Which of 10 films with (11-20) faces has a surface energy of 1.15 J/m², to within 0.07 J/m²? Candidates are calculated one after another with PBE in VASP.

The following table lists the mean nearest-neighbour distance of the candidates, taken from previous calculations.

```
candidate	crystal structure	film	mean nearest-neighbour distance (Å)
AlInBiSb(11-20)	R3m	9.2 Å	2.7571
TiSiC2(11-20)	P3m1	6.4 Å	1.8842
InCuTe2(11-20)	P3m1	6.6 Å	2.6157
AlCu(11-20)	R-3m	7.0 Å	2.5574
ZrHfSe4(11-20)	R-3m	10.0 Å	2.6344
Ga2SbAs(11-20)	P3m1	8.4 Å	2.5170
Al3CuPt(11-20)	P3m1	6.4 Å	2.5025
HfMoN2(11-20)	P-6m2	8.9 Å	2.1244
AlCoAg(11-20)	P3m1	7.0 Å	2.4777
AgSbTeSe(11-20)	P3m1	4.2 Å	2.6424
```

For films with (11-20) faces, previous results show a tendency for the surface energy to be lower where the mean nearest-neighbour distance is larger. This is used to guide the search.

ZrHfSe4(11-20) is taken as the starting candidate, and its surface energy is found to be −0.31 J/m². With the value too low, HfMoN2(11-20) is chosen next for its smaller mean nearest-neighbour distance of 2.1244 Å. The calculation returns 2.04 J/m². With the value too high, AlCoAg(11-20) is chosen next for its larger mean nearest-neighbour distance of 2.4777 Å. The calculation returns 1.12 J/m². This is close enough to the target of 1.15 J/m², and the search concludes with this crystal after three runs.